Goal: a change in volume per atom of 4.825 %, within 0.100 %. Candidates: 10 cadmium-doped crystals. Method: PET-OMat-S in UPET, one candidate per run. Each candidate has a known distance to the site's neighbours from earlier calculations. See the table.

```
candidate   crystal structure                      defect  mean distance to neighbours (Å)
ScN                 rock salt  Cd-doped, cell of 54 atoms                             2.39
Cu2O                    Pn-3m  Cd-doped, cell of 24 atoms                             2.22
NaTiCu3Se4              P-43m  Cd-doped, cell of 36 atoms                             2.65
GaInN2                  I-42d  Cd-doped, cell of 32 atoms                             2.22
MgIn2                  I4/mmm  Cd-doped, cell of 27 atoms                             3.25
CaAgPO4                  Cmcm  Cd-doped, cell of 28 atoms                             2.41
NbN                 NiAs type  Cd-doped, cell of 36 atoms                             2.35
Au2P3                    C2/m  Cd-doped, cell of 30 atoms                             2.51
YAlO3                    Pnma  Cd-doped, cell of 40 atoms                             2.20
Zn2SeS                   P3m1  Cd-doped, cell of 36 atoms                             2.59
```

Among cadmium-doped crystals, earlier results link distance to the site's neighbours and change in volume per atom. A larger distance to the site's neighbours mostly means a smaller change in volume per atom. We pick candidates on that basis.

Start with Cd-doped NaTiCu3Se4. The result is -0.584 %.

This is too low, so we need a smaller distance to the site's neighbours. Cd-doped YAlO3 has 2.20 Å. Its result is 4.894 %.

So this is the crystal we wanted. It meets 4.825 %.